Finding a crystal with a chosen formation energy among crystals that contain molybdenum

The target is a formation energy of -0.5525 eV/atom, within 0.0300 eV/atom, among 15 crystals that contain molybdenum. Calculations with SevenNet-l3i5 in SevenNet 0.13.0 were done for one candidate at a time.

Values of the mean nearest-neighbour distance from earlier calculations are available for all the candidates and are listed in the table.

```
candidate	mean nearest-neighbour distance (Å)
PtMoSe4 (Cmmm)	2.5329
CrWMoN3 (R32)	2.1368
Pd3Rh5Mo (Imm2)	2.6930
WMoN2 (P-6m2)	2.1681
TaWMo (Fmm2)	2.7315
Ni4Mo (I4/m)	2.5366
WMo2Si2Ge4 (C2/m)	2.6660
WMoN (R3m)	2.1397
Sr2HfMoN4 (C2/m)	2.3005
W2MoC3 (Cm)	2.1966
TiMo3 (P2/m)	2.6865
HfNbCo4Mo2Si4 (Pm)	2.3919
LuVMo2 (P2/m)	2.6813
Re3MoTe4S4 (R3m)	2.4995
AlMo4S8 (F-43m)	2.3285
```

Previous results indicate that, for crystals that contain molybdenum, those with a larger mean nearest-neighbour distance tend to have a higher formation energy as well. I used this to select the candidates.

The first candidate is PtMoSe4, and its formation energy comes out as -0.2009 eV/atom. Since the result is too high, I moved to Sr2HfMoN4, whose mean nearest-neighbour distance is smaller at 2.3005 Å, and this gives -0.9616 eV/atom. A linear estimate based on the last two results suggests a mean nearest-neighbour distance of about 2.4255 Å. Of the remaining crystals, HfNbCo4Mo2Si4 (2.3919 Å) lies nearest to this, and its result is -0.6963 eV/atom. The last two results give a linear estimate of about 2.4414 Å for the mean nearest-neighbour distance. Among those left, Re3MoTe4S4 comes nearest at 2.4995 Å, and its result is -0.4709 eV/atom. The search therefore ended without a match. On the basis of the results so far and the rule guiding the search, the crystal being sought should have a mean nearest-neighbour distance between 2.3919 Å and 2.4995 Å, yet none of the untried candidates falls within that range. The closest result was that of Re3MoTe4S4, at -0.4709 eV/atom.